At which share of N replaced by P does the lattice parameter c of WN (WC type) reach 3.165 Å, within 0.010 Å? mBEEF calculations in VASP answer this. Calculations are available only at 0, 33.3, 66.7, 83.3 and 100 %.

A first calculation at 33.3 % yields 2.985 Å. Too low so far. A second run at 66.7 % fixes the direction and gives 3.086 Å.

Drawing a straight line through the last two runs puts the target near 93 %. The closest available setting is 100 %, which gives 3.166 Å. The result meets the target of 3.165 Å within the tolerance. The search is complete.